Which of 12 films with (001) faces that contain germanium has an ionisation energy of 5.3 eV, within 0.1 eV? We calculate the ionisation energy with PBE in VASP, one candidate at a time. The geometries are those relaxed beforehand with PBEsol. Earlier calculations give the band gap of each candidate:

| candidate | crystal structure | film | band gap (eV) |
|---|---|---|---|
| MgGeO3(001) | C2/c | 10.2 Å | 2.46 |
| Ge2SnO6(001) | C2/c | 8.0 Å | 1.08 |
| GeSnO4(001) | – | 8 Å, O at the surface | 1.01 |
| SiGe(001) | C2/c | 5.6 Å, H-capped | 2.13 |
| ZrGeO4(001) | I4_1/a | 7.9 Å | 3.95 |
| Si3Ge2(001) | C2/m | 10.6 Å, H-capped | 1.09 |
| Ge(001) | P4_32_12 | 8.8 Å, H-capped | 1.39 |
| Al2Ge2O7(001) | C2/c | 9.1 Å | 3.48 |
| SiGeN2O(001) | P2_1 | 9.6 Å | 2.70 |
| Al4GeO8(001) | C2/m | 22.7 Å | 2.10 |
| Ge3Sn3S4O8(001) | – | 8 Å, S at the surface | 0.51 |
| GeTe(001) | rock salt | 10.7 Å | 0.50 |

The choice follows a trend seen in earlier results for films with (001) faces that contain germanium. Those with a larger band gap mostly have a higher ionisation energy.

1. The first calculation treats GeTe(001) and yields 4.6 eV.
2. That is too low, so the next candidate has a larger band gap: Si3Ge2(001), at 1.09 eV. It gives 4.7 eV.
3. The result falls short of the target. We move to a larger band gap and pick Ge(001) (1.39 eV), which gives 5.1 eV.
4. The result stays under the target. The next candidate, SiGe(001), has a larger band gap (2.13 eV) and gives 5.3 eV.

That is within the tolerance, so this crystal is the one sought. The search stops here.